This search looks for the biaxial strain in the (001) plane that gives MgNi3C (Pm-3m) a mean nearest-neighbour distance of 2.049 Å, within 0.003 Å. Each run is a calculation with revPBE in SIESTA 5.4.2. Runs were possible at a fixed set of values, namely -3.6, -2.4, -1.2 and 0 %.

At 0 %, the first calculation yields 2.084 Å.

The result is too high. Basic physics says that stretching a crystal usually moves its atoms apart. This makes −2.4 % the sensible next setting. It returns 2.049 Å.

It lies within the tolerance of the target. No further run is needed.